### Search over biaxial strain in the (001) plane for a target mean nearest-neighbour distance in Li3AsO4 (Pnma)

At which biaxial strain in the (001) plane does Li3AsO4 (Pnma) attain a mean nearest-neighbour distance of 1.8076 Å, within 0.0009 Å? The question was addressed by a series of PBE calculations in VASP. Runs can be carried out at -1.5, -0.75, 0, +0.75 and +1.5 % and at no other settings.

An initial calculation at −1.5 % resulted in 1.8022 Å. It is known that stretching a crystal usually moves its atoms apart. Because the current value is too low, 0 % was chosen next, and it yielded 1.8132 Å. Joining the last two results by a straight line puts the target at roughly −0.76 %. At −0.75 %, the nearest available setting, the result was 1.8076 Å. With this result inside the tolerance, the search was concluded after three runs.